Our target is a volume per atom of 8.941 Å³ for NbB2 (P6/mmm), with a tolerance of 0.020 Å³. The setting we vary is the share of Nb replaced by Mo, and each run uses PBEsol in VASP. The workflow can run calculations only at 0, 33.3, 66.7 and 100 %.

At 100 %, the first calculation gives 8.637 Å³. The first run used the setting at one end of the available range, and its result was too low. That leaves only the settings on one side, so the workflow moves on to 33.3 %, which gives 8.949 Å³. Since this is close enough to 8.941 Å³, within the tolerance, no further runs are needed. The search took two runs in total.